The goal is the biaxial strain in the (001) plane at which KLaRu2O6 (Amm2) has a volume per atom of 12.27 Å³, to within 0.02 Å³. Each run uses PBEsol in the unnamed plane-wave code. Calculations can be done for 0, +1.2, +2.4 and +3.6 % and for no other setting.

At +3.6 %, the result is 12.42 Å³. The value so far is too high. Since stretching a crystal usually gives it more volume, the next setting is +1.2 %. It gives 12.14 Å³.

The linear estimate from the last two runs is about +2.3 %. We take +2.4 %, the nearest available, and obtain 12.28 Å³. This is within the tolerance. The search ends.